The question was at which thickness of a hydrogen-capped film with (001) faces the band gap of SiGe (C2/c) reaches 1.173 eV, within 0.060 eV. We answered it with PBE calculations in VASP 6.6.1. We did not relax the structures again. They had been relaxed earlier with PBEsol. Calculations could be set up at 5.6, 8.3, 11.1 and 13.9 Å and at no other settings.

A first run was made at 5.6 Å and gave 2.133 eV. After the first run at the end of the range gave too high a value, the only settings left were on one side of it. We ran 11.1 Å next. The result was 1.155 eV. This was within the tolerance, so the search ended after two runs.